### Finding a target c-axis Drude plasma energy among crystals of space group R-3m that contain silver

We look for a c-axis Drude plasma energy of 8.259 eV, within 0.100 eV, among 12 crystals of space group R-3m that contain silver. Each candidate is calculated separately. The method is PBEsol, the program VASP.

For each candidate, earlier calculations provide the Fermi velocity. The following table collects them.

```
candidate,mean Fermi velocity (×10⁵ m/s)
AgPt,8.37
NiAgRu2,3.09
InAg2,11.52
Ag2Sn,11.20
Ag2Sb,11.12
CoCu2Ag,4.15
Cu2AgPt,9.00
CoAg,3.24
Ag,13.18
GaAgTe2,7.27
VAgTe2,1.68
Ag2Bi,10.73
```

The Fermi velocity helps us here. In earlier results for crystals of space group R-3m that contain silver, crystals with a higher Fermi velocity mostly also had a higher c-axis Drude plasma energy.

1. Our first choice is CoCu2Ag. The calculated c-axis Drude plasma energy is 6.285 eV.
2. The value is below the target. Next comes AgPt, whose Fermi velocity is higher at 8.37 ×10⁵ m/s. The result is 5.423 eV.
3. The rule of thumb did not work for AgPt. Its result lies further from the target. The Fermi velocity is only part of the story. We go on. With the result too low, the next pick was Ag, whose Fermi velocity was higher at 13.18 ×10⁵ m/s. It gave 9.048 eV.
4. A linear estimate through the two most recent results gives a Fermi velocity of about 12.13 ×10⁵ m/s. Of the candidates still available, InAg2 lies nearest at 11.52 ×10⁵ m/s, and its result is 8.268 eV.

With this crystal the search is complete.